The target is an effective hole mass of 3.03 mₑ, with a tolerance of 0.10 mₑ, among 12 crystals that contain scandium. Each candidate is calculated in turn with PBEsol in VASP 6.6.1. Each candidate's minimum direct gap comes from earlier calculations and is shown in the following table.

```json
[
  {"candidate": "YScInN3 (Cmmm)", "minimum direct gap (eV)": 0.506},
  {"candidate": "Sc2SiGeO7 (Cm)", "minimum direct gap (eV)": 4.609},
  {"candidate": "ScCdPS (R3m)", "minimum direct gap (eV)": 2.051},
  {"candidate": "ScIn2BiO6 (P-3m1)", "minimum direct gap (eV)": 2.081},
  {"candidate": "ScInN2 (Pmm2)", "minimum direct gap (eV)": 1.381},
  {"candidate": "Sc2ZnGeO6 (I4/m)", "minimum direct gap (eV)": 1.825},
  {"candidate": "Sc3InN4 (C2/c)", "minimum direct gap (eV)": 1.060},
  {"candidate": "Sc4TeSeC2 (R3m)", "minimum direct gap (eV)": 0.368},
  {"candidate": "LaScNb2O8 (I-4)", "minimum direct gap (eV)": 3.560},
  {"candidate": "LaSc2BiO6 (R32)", "minimum direct gap (eV)": 1.849},
  {"candidate": "YScTi2O7 (C2)", "minimum direct gap (eV)": 3.833},
  {"candidate": "YScAlN3 (C2/m)", "minimum direct gap (eV)": 0.392}
]
```

Among crystals that contain scandium, a larger minimum direct gap has mostly gone with a larger effective hole mass in earlier results, and the search uses this as a guide.

First in line is ScInN2, with an effective hole mass of 0.56 mₑ. That is too low, so a crystal with a larger minimum direct gap comes next: YScTi2O7, with 3.833 eV. It gives 1.63 mₑ. Too low. The search turns to Sc2SiGeO7, whose minimum direct gap of 4.609 eV is larger, and finds 3.02 mₑ. With this result, the search has found its crystal.